Bulk modulus among crystals that contain silicon

Which of 12 crystals that contain silicon has a bulk modulus of 44.28 GPa, within 5.00 GPa? The bulk modulus is calculated with PET-OMat-S in UPET, one candidate at a time. We start from earlier calculations of the volume per atom. The table gives it for every candidate.

| candidate | structure | volume per atom (Å³) |
|---|---|---|
| ZrSi5N8 | R-3m | 9.4 |
| CoWSi2 | P4/mmm | 12.8 |
| CoSiGe | half-Heusler | 14.0 |
| VPtSi | P-62m | 14.5 |
| Lu2Pd2Si | P4/mbm | 19.6 |
| SiGe | wurtzite | 21.9 |
| VPd2PtSi4 | Pm | 14.8 |
| ScZnSi | P-6m2 | 17.0 |
| Co2Ni4PtIrSi8 | Pm | 12.8 |
| V2Co3PtSi2 | Pm | 12.5 |
| HfTaSiGe | Pmn2_1 | 17.7 |
| SiGe5Sn6 | Cm | 29.7 |

Among crystals that contain silicon, those with a larger volume per atom mostly have a lower bulk modulus. We use this trend to choose the next candidate.

The first candidate is Lu2Pd2Si. Its bulk modulus comes out at 97.39 GPa. Since the result is too high, the next choice is SiGe, with a larger volume per atom of 21.9 Å³. The calculation gives 71.52 GPa. Too high. Next comes SiGe5Sn6, whose volume per atom is larger at 29.7 Å³. Its result is 44.60 GPa. This crystal is the one we were looking for. The search ends after three runs.